Which of these 9 crystals of four elements has a minimum direct gap of 1.2 eV, within 0.1 eV? To find out, I calculate the minimum direct gap for one candidate at a time with PBEsol+U in Quantum ESPRESSO 7.5.

The table below gives the known mean atomic mass of each candidate.

```
candidate    structure  mean atomic mass (u)
LaTaGe2O8        I-4m2                 49.43
MgZnSeS           P3m1                 50.18
AlCdSbSe           R3m                 85.03
GaIn2Cu3O6       P-3m1                 48.83
Al3CuAs2Se2      P-4m2                 56.53
Zn2BeSeS2         P3m1                 47.14
LaTi2TaO8        I-4m2                 45.30
AlIn2Cu3O6       P-3m1                 45.27
Al3AuAs2Se2      P-4m2                 73.21
```

In earlier results for crystals of four elements, the ones with a higher mean atomic mass were mostly the ones whose minimum direct gap was smaller, and that guided the order of the search.

I started with AlCdSbSe, which gave 0.4 eV.

Too low, so the search moved to a lower mean atomic mass. The next candidate, Al3AuAs2Se2 with 73.21 u, gave 0.4 eV.

Since the result is below the target, I moved to a lower mean atomic mass and took Al3CuAs2Se2 (56.53 u), which gave 1.2 eV.

Since that is close enough to 1.2 eV, this crystal is the one the search was meant to find, and the search ends after three runs.